We next determine the strain along [110] under uniaxial stress that gives ZrHfO4 (P-4m2) a mean nearest-neighbour distance of 2.0733 Å, within 0.0006 Å, through a series of PET-OMat-S+D3(BJ) calculations in UPET 0.3.1. Runs are available at -1.6, -0.8, 0, +0.8 and +1.6 % and at no other settings.

Beginning at 0 %, we find 2.0680 Å. The value so far is too low. Since stretching a crystal usually moves its atoms apart, the next run moved to +0.8 %, which gave 2.0708 Å. From a straight line through the last pair of results, the target should be reached near +1.51 %. The nearest setting available to us is +1.6 %, and it yields 2.0733 Å. The result falls within the tolerance, so this setting is the one we keep.